### The lattice parameter a of ZrNb2Ru2N5 (Imm2) as a function of the pressure

Which pressure brings the lattice parameter a of ZrNb2Ru2N5 (Imm2) to 3.219 Å, within 0.002 Å, was established by successive PBE calculations with the unnamed code. Only the settings 0, 5, 10 and 15 GPa can be examined, as the runs are restricted to these values.

A first run at 0 GPa produces 3.259 Å.
It is known that pressure usually shortens the lattice parameters. As the result so far was too high, the search continued with 10 GPa, yielding 3.231 Å.
From the last two runs, a linear estimate puts the target at roughly 14.3 GPa. The closest setting that can be used is 15 GPa, where the value is 3.218 Å.
This is close enough to the target of 3.219 Å, and the search ended after three runs.